At which pressure does the lattice parameter c of GaInTeSe (P-6m2) reach 15.846 Å, within 0.040 Å? Calculations with PBE+D3(BJ) in GPAW answer this. Sampling is restricted to 0, 1, 2 and 4 GPa, with nothing in between.

Starting at 0 GPa yields 16.599 Å. The value so far is too high. Since pressure usually shortens the lattice parameters, the next run moves to 2 GPa, which gives 16.125 Å.

By a linear estimate, the target lies at about 3.2 GPa. Running at the nearest setting, 4 GPa, yields 15.872 Å. The target of 15.846 Å is met within the tolerance, and the search is complete after three runs.